A Fermi velocity of 7.83 ×10⁵ m/s, within 0.30 ×10⁵ m/s, is sought among 14 crystals with the antifluorite structure. For this purpose, the candidates are calculated individually with GPAW at the LDA level. The following table gives the known mean atomic mass of each candidate.

```
candidate  mean atomic mass (u)
Al2Ni                        38
Al2Pt                        83
Ga2Au                       112
Al2Ru                        52
Nb2Si                        71
Ti2Co                        52
In2Rh                       111
Cu2Ge                        67
In2Au                       142
Al2Ir                        82
Al2Pd                        53
Co2P                         50
Rh2P                         79
Mg2Ni                        36
```

Among crystals with the antifluorite structure, earlier results indicate that the Fermi velocity is mostly higher where the mean atomic mass is higher. This trend was used in selecting candidates. A first calculation is performed for In2Au and yields a Fermi velocity of 11.51 ×10⁵ m/s. With the result above the target, In2Rh is selected next for its lower mean atomic mass of 111 u. This yields 8.64 ×10⁵ m/s. This result is too high, so a crystal with a lower mean atomic mass is taken next: Al2Pt, with a mean atomic mass of 83 u. It gives 10.05 ×10⁵ m/s. The result for Al2Pt departs from the target despite the rule of thumb. Since the mean atomic mass is evidently not all that matters, the search is continued with the remaining candidates. A crystal with a lower mean atomic mass is required because the result lies above the target. Al2Pd, with a mean atomic mass of 53 u, is calculated next and gives 10.61 ×10⁵ m/s. The result for Al2Pd moved away from the target, contrary to the rule of thumb, so the mean atomic mass alone does not determine the outcome. The search is continued. Since the value is too high, the search moves to a lower mean atomic mass. For Mg2Ni, with 36 u, 7.90 ×10⁵ m/s is obtained. As this value lies within the tolerance of the target, the search among the crystals was concluded with this candidate.